Matching a target net spin moment per atom within crystals that contain iron

Task: among 12 crystals that contain iron, find one with a net spin moment per atom of 0.8 μB, within 0.1 μB. Method: PBE. Program: Quantum ESPRESSO. One candidate per run. For each candidate, earlier calculations provide the density of states near the Fermi level. These values are listed below.

```
candidate                  DOS within 0.2 eV of the Fermi level (states/eV per atom)
MnFe2Ni3Pd2 (Pmm2)                                                             0.904
Fe3Co2 (R-3m)                                                                  0.734
Fe2Co2Ni3 (I4mm)                                                               0.990
BaHfFe2O6 (R32)                                                                0.508
FeRuSb2O6 (C2/m)                                                               0.584
FeCo4 (I4/mmm)                                                                 0.926
FeNiPtMo (P4mm)                                                                0.830
Fe2Ni3Pt3 (Cmmm)                                                               0.789
FeCoPd2 (F-43m)                                                                1.031
LaFeO3 (cubic perovskite)                                                      0.453
Fe2Co3Ni3 (R-3m)                                                               1.446
MnFePt2 (I-4m2)                                                                0.647
```

Earlier data on crystals that contain iron: density of states near the Fermi level and net spin moment per atom mostly rise together. So a higher density of states near the Fermi level points to a larger net spin moment per atom. This guides the selection. Start with Fe2Co2Ni3. The run gives 1.5 μB. Too high. So the next candidate has a lower density of states near the Fermi level. This is MnFePt2, at 0.647 states/eV per atom. Result: 0.1 μB. A straight line through the last two results puts the target at a density of states near the Fermi level of about 0.819 states/eV per atom. Closest among those left is FeNiPtMo (0.830 states/eV per atom), which gives 0.9 μB. It meets the target of 0.8 μB within the tolerance. The search stops after three runs.